We look for the strain along [1-100] under uniaxial stress at which MgO (wurtzite) has a minimum optical phonon frequency of 173.49 cm⁻¹. A result within 0.60 cm⁻¹ of this counts as a match. All runs use MACE-MPA-0+D3(BJ) in MACE. Before we look for an answer, keep in mind that calculations can only be run at a fixed set of settings, namely -2.4, -1.6, -0.8 and 0 %.

To start, we run the calculation at -2.4 %. It gives 169.47 cm⁻¹. A value that is too low at an extreme setting narrows the search a good deal: only the settings on one side are left. Following this, we move on to -1.6 %. The calculation gives 173.20 cm⁻¹. We have reached 173.49 cm⁻¹ within the tolerance, and the search ends here.